## Adjusting pressure to reach a target band gap in GaAlN2 (R-3m)

Calculations with LDA in Quantum ESPRESSO 7.5 are used to find at which pressure the band gap of GaAlN2 (R-3m) equals 2.338 eV, within 0.020 eV. Calculations are available only at 0, 3, 6 and 12 GPa.

The calculation at 6 GPa, the first in the series, gives 2.517 eV. This is above the target. One run does not show which way to go, so a second run is made at 3 GPa. It gives 2.433 eV.

The last two runs, joined by a straight line, point to about -0.4 GPa. The nearest setting on offer is 0 GPa. It gives 2.346 eV. The result is within the tolerance, and with that the search is complete after three runs.